**Candidates among crystals that contain tin for a set Fermi velocity**

The search covers 9 crystals that contain tin. The goal is a Fermi velocity within 0.2 ×10⁵ m/s of 3.6 ×10⁵ m/s, computed with WC in SIESTA 5.4.2 for one candidate after another. All structures were taken from an earlier relaxation with PBEsol. The table lists the known mean atomic mass of every candidate.

<table>
<tr><th>candidate</th><th>structure</th><th>mean atomic mass (u)</th></tr>
<tr><td>FeRu2Sn</td><td>Heusler</td><td>94</td></tr>
<tr><td>V2GeSn</td><td>Pmmm</td><td>73</td></tr>
<tr><td>InSn</td><td>C2/m</td><td>117</td></tr>
<tr><td>NbSn2B</td><td>R3m</td><td>85</td></tr>
<tr><td>CdSnTe2</td><td>R-3m</td><td>122</td></tr>
<tr><td>MnAg2Sn</td><td>Heusler</td><td>97</td></tr>
<tr><td>MnNi2Sn</td><td>Heusler</td><td>73</td></tr>
<tr><td>GeSn2C</td><td>R3m</td><td>81</td></tr>
<tr><td>MnRh2Sn</td><td>Heusler</td><td>95</td></tr>
</table>

The choice follows a trend from earlier results for crystals that contain tin: where the mean atomic mass is higher, the Fermi velocity is mostly higher as well. The first calculation, for MnAg2Sn, gives a Fermi velocity of 7.5 ×10⁵ m/s. The last result is above the target, so V2GeSn follows, whose mean atomic mass of 73 u is lower. It yields 3.6 ×10⁵ m/s. This crystal is the one that was looked for, so the search ends after two runs.